Which of 10 crystals that contain cobalt has a longitudinal speed of sound of 4.44 km/s, within 0.04 km/s? We calculate the longitudinal speed of sound with EAM in LAMMPS 22 Jul 2025, one candidate at a time. Known in advance: the mean atomic mass of each candidate. Here it is:

```
candidate    structure  mean atomic mass (u)
Al3Co             R-3m                 34.97
CoCu3       Cu3Au type                 62.39
Co3NiCu5Pt        P4mm                 74.83
Co2Ni9Pt        P4/mmm                 70.10
Co5CuPt2          P3m1                 93.55
Fe3CoNi8          Pmmm                 58.00
Fe2Co5Pd3         P3m1                 72.56
Co6NiPd         Pmn2_1                 64.84
Fe3Co2Ni7         Pmm2                 58.02
FeCoPt            Imm2                103.29
```

In crystals that contain cobalt, mean atomic mass and longitudinal speed of sound mostly move in opposite directions: a higher mean atomic mass goes with a lower longitudinal speed of sound. Earlier results show this, and we use it here. We calculate FeCoPt first. It gives 4.26 km/s. This is too low. So the next crystal should have a lower mean atomic mass. We take Co5CuPt2, with mean atomic mass 93.55 u. It gives 4.45 km/s. So this is the crystal we were looking for.